**Finding the pressure that gives CuPd (CsCl type) the wanted density**

We need the pressure that brings the density of CuPd (CsCl type) to 11.2 g/cm³, within 0.1 g/cm³. Runs are made with EAM in LAMMPS. Runs are possible at 0, 3, 6 and 12 GPa only.

Start at 0 GPa. Result: 10.3 g/cm³. The last result was too low. The next step follows because pressure raises the density. It is 3 GPa, which gives 10.6 g/cm³.

Right direction, too small a step. We go on to 12 GPa. Result: 11.2 g/cm³. This falls within the tolerance, and the search is done.